One candidate at a time, PBEsol calculations in GPAW give the density of 10 crystals with the zinc-blende structure, until one reaches 1.848 g/cm³ within 0.400 g/cm³.

Each candidate's mean atomic mass is available in advance and appears in the table below.

```
candidate  mean atomic mass (u)
MgS                          28
InN                          64
HfN                          96
ZnO                          41
ZnS                          49
NaS                          28
TeSe                        103
WC                           98
BSb                          66
PdSi                         67
```

In crystals with the zinc-blende structure, the density is mostly higher when the mean atomic mass is higher, as earlier results show. The search uses this trend to pick candidates.

The first candidate is ZnS, with a density of 4.205 g/cm³. To lower the result, the search moves to a lower mean atomic mass, choosing MgS (28 u). Its result is 2.075 g/cm³. This crystal meets the target of 1.848 g/cm³, found after two runs.